Finding the pressure at which MgZn2SeS2 (P3m1) has a desired lattice parameter a

Using VASP with PBE, we searched for the pressure that brought the lattice parameter a of MgZn2SeS2 (P3m1) to 3.98 Å, within a tolerance of 0.01 Å. Only the settings 0, 1, 2, 3 and 4 GPa were available for the calculations.

We started at 1 GPa and obtained 3.96 Å. The value obtained so far was too low. Since pressure usually shortens the lattice parameters, the search moved to 0 GPa, which gave 3.98 Å. With this value within the tolerance, the search ended.